The task here is to find the share of Hf replaced by Nb that brings the density of HfC (rock salt) to 8.283 g/cm³, with a tolerance of 0.300 g/cm³. The answer comes from calculations with LDA using GPAW 26.7.0. Calculations are available only at the following settings: 0, 25, 50, 75 and 100 %.

The search begins at 0 %, where the result is 13.175 g/cm³. Since the first run already sat at one end of the range of settings and its value was too high, the remaining candidates all lie on one side of it. Of these, 50 % comes next, and it gives 10.812 g/cm³. The direction was right, but the step was too small. A run further on, at 75 %, gives 9.496 g/cm³. Taking the last two runs and joining them with a straight line, we expect the target at roughly 98 %. The closest available setting, 100 %, gives 8.093 g/cm³. That is close enough to 8.283 g/cm³, and the search stops after four runs.